### Searching films that contain aluminium for a target surface energy

Which of 10 films that contain aluminium has a surface energy of 0.77 J/m², within 0.05 J/m²? The surface energy is calculated with PET-MAD-S 1.6+D3(BJ) in UPET 0.3.1, one candidate at a time. The mean nearest-neighbour distance of every candidate is known from earlier calculations:

| candidate | crystal structure | film | mean nearest-neighbour distance (Å) |
|---|---|---|---|
| Al2In2AsN3(010) | Cm | 8.8 Å | 1.9934 |
| Al2O3(100) | C2/m | 17.3 Å | 1.7812 |
| Al4GaAsP4(11-20) | R3m | 5.8 Å | 2.3365 |
| YSc2Al2N5(100) | C2/m | 13.8 Å | 2.0200 |
| AlP(10-10) | wurtzite | 6.7 Å | 2.2886 |
| Al2InSb3(11-20) | P3m1 | 6.7 Å | 2.6733 |
| AlGaO3(100) | C2/m | 15.7 Å | 1.8291 |
| Al2SiO5(001) | Cmcm | 13.6 Å | 1.7535 |
| AlGa2Sb2As(010) | Imm2 | 6.4 Å | 2.5403 |
| Al2GaBSb2As2(010) | Cm | 4.0 Å | 2.2651 |

In earlier results for films that contain aluminium, those with a larger mean nearest-neighbour distance mostly have a lower surface energy. The choice of candidate follows this trend.

The search starts with Al2InSb3(11-20), which gives 0.70 J/m². This is too low, so the next candidate has a smaller mean nearest-neighbour distance: AlGa2Sb2As(010), at 2.5403 Å. It gives 0.77 J/m². This is the crystal the search was looking for.